So for Ti (hcp), we're looking for the uniaxial strain along z where the pressure comes out at 1.2 GPa, within 0.1 GPa. The runs are r2SCAN, done in the unnamed plane-wave code. The choices are -1.63, -1.03, +0.44 and +0.63 %. Those are the only settings we can run.

We start at +0.44 %. That gives -0.5 GPa. Our value is too low. Because stretching a crystal lowers the pressure in it, the next step is -1.63 %. It gives 2.0 GPa.

The straight line through the last two results reaches the target near -0.97 %. So next is -1.03 %, the closest we have. That gives 1.2 GPa. This one is within the tolerance. So we are finished. It took three runs.